For TiC (rock salt), which pressure gives a mean nearest-neighbour distance of 2.1155 Å, to within 0.0010 Å? Calculations with GFN1-xTB, run in tblite 0.8.0, will tell us. Calculations are possible at 0, 2.5, 5 and 10 GPa, but not at any setting in between.

We start at 0 GPa, which gives 2.1399 Å. The value so far is too high. Since pressure usually brings the atoms closer together, the next setting should be 5 GPa, which gives 2.1273 Å. A linear estimate from the last two runs puts the target at about 9.7 GPa. The nearest setting we can use is 10 GPa, giving 2.1156 Å. This is within the tolerance, so the search stops here.